### Pressure as a means of setting the Fermi velocity of MnTe (NiAs type)

At which pressure does the Fermi velocity of MnTe (NiAs type) attain 3.08 ×10⁵ m/s, within a tolerance of 0.01 ×10⁵ m/s? This question is addressed by vdW-DF calculations in SIESTA. Prior to these calculations, all structures had been relaxed using PBEsol. Calculations could be carried out only at 0, 0.5, 1 and 2 GPa.

The first run, at 0 GPa, gives 2.90 ×10⁵ m/s. A result that is too low at the outermost setting leaves only one direction open. The subsequent run therefore used 1 GPa, for which the value was 3.08 ×10⁵ m/s. The result agrees with the target of 3.08 ×10⁵ m/s within the tolerance, which concludes the search.